In this example we had 9 crystals with the wurtzite structure and wanted to find one with a lattice parameter a of 3.0345 Å, within 0.0500 Å. We calculated the lattice parameter a with PBE+D3(BJ) in CP2K, one candidate at a time. To guide the search, we used the mean atomic mass, which was already known for all candidates. The table below gives it.

```
candidate  mean atomic mass (u)
InAs                         95
InSb                        118
InP                          73
SiC                          20
SnC                          65
InN                          64
BN                           12
GaAs                         72
GaN                          42
```

We used a trend seen in earlier results for crystals with the wurtzite structure: those with a higher mean atomic mass mostly had a larger lattice parameter a. This guided which candidate we picked. We started with SnC. Its lattice parameter a was 3.5832 Å. Since the value was too high, the next candidate needed a lower mean atomic mass. We took GaN (42 u), which gave 3.2103 Å. A straight line through the last two results put the target at a mean atomic mass of about 31 u. Of the candidates left, SiC came nearest (20 u), and it gave 3.0648 Å. This crystal met the target of 3.0345 Å within the tolerance, so we stopped.